We seek the biaxial strain in the (100) plane at which Mg4Te3Se (P-4m2) has a mean nearest-neighbour distance of 2.749 Å, to within 0.001 Å, and we use MACE-MPA-0 in MACE to find it. Our calculations admit no settings other than -0.75, 0, +0.75 and +1.5 %.

The first run, at +0.75 %, gives 2.745 Å. The value so far is too low. Since stretching a crystal usually moves its atoms apart, the next run moves to +1.5 %, which gives 2.752 Å. The target 2.749 Å falls between the results for +0.75 % and +1.5 %, which neighbour each other among the settings. Since neither result lies within the tolerance, the search ends with +1.5 % as the closest setting, at 2.752 Å. A straight line between the two results reaches the target near +1.18 %.